Which of 16 crystals that contain carbon has a density of 10.7 g/cm³, within 0.4 g/cm³? We calculate the density with MS2 in VASP 6.6.1, one candidate at a time. The following table shows the known mean atomic mass of each candidate.

```
candidate  structure  mean atomic mass (u)
Si4Ge4SnC        R3m                    53
NbC        NiAs type                    52
Zr3Si5C8         P-4                    32
TaC        rock salt                    96
Ti2AlC      P6_3/mmc                    34
HfNbWC3         P3m1                    82
Si2GeC         P-4m2                    35
HfNbCN        P4/mmm                    74
Ti4C3N         Pm-3m                    30
TiNbAlC          R3m                    45
NbC            Pm-3m                    52
TiW2Si2C5        R3m                    53
YRh3C          Pm-3m                    82
Ta3WC4         Pm-3m                    97
HfVCN         P4/mmm                    64
ZrNbWC3         P3m1                    67
```

Among crystals that contain carbon, earlier results suggest that the density is mostly higher when the mean atomic mass is higher. The search makes use of this trend.

First, we calculate ZrNbWC3. The result is 9.9 g/cm³.

That is too low. Moving to a higher mean atomic mass, we take HfNbCN, whose mean atomic mass is 74 u. Its result is 10.8 g/cm³.

With a result this close to 10.7 g/cm³, this crystal is the answer, found after two runs.